## Matching a desired minimum direct gap across crystals of space group Imm2

The question here is which of 10 crystals of space group Imm2 has a minimum direct gap of 0.545 eV, within 0.060 eV, with the minimum direct gap calculated for one candidate at a time at the PBE+D3(BJ) level in GPAW. The crystal structures used here had previously been relaxed with PBEsol.

Listed below is the known mean atomic mass of each candidate crystal.

| candidate | mean atomic mass (u) |
|---|---|
| AlGa2AsP2 | 50.5 |
| In3AsP2 | 80.2 |
| ZnCd2SeS2 | 72.2 |
| Al2InAsP2 | 50.9 |
| Zn3SeS2 | 56.5 |
| Ga2InAs2P | 72.5 |
| GaIn2P3 | 65.4 |
| Ga2InAsP2 | 65.2 |
| AlGaInSb3 | 96.1 |
| AlIn2P3 | 58.3 |

Earlier results for crystals of space group Imm2 point to a common trend: where the mean atomic mass is higher, the minimum direct gap is mostly smaller. This relation guided the choice of candidates. ZnCd2SeS2 is taken as the first candidate and yields 1.148 eV. The value lies above the target, which points to a candidate whose mean atomic mass is higher. For AlGaInSb3, with 96.1 u, the result is 0.268 eV. The value lies below the target, which points to a candidate whose mean atomic mass is lower. For In3AsP2, with 80.2 u, the result is 0.302 eV. Because the last value is too low, Ga2InAs2P is chosen next for its lower mean atomic mass of 72.5 u, yielding 0.395 eV. In this case the search was unsuccessful. Its guiding rule and the data gathered indicate that the wanted crystal would have a mean atomic mass between 72.2 u and 72.5 u. Because no untested candidate lies within that interval, the search stopped at this point, with Ga2InAs2P's value of 0.395 eV as the nearest result.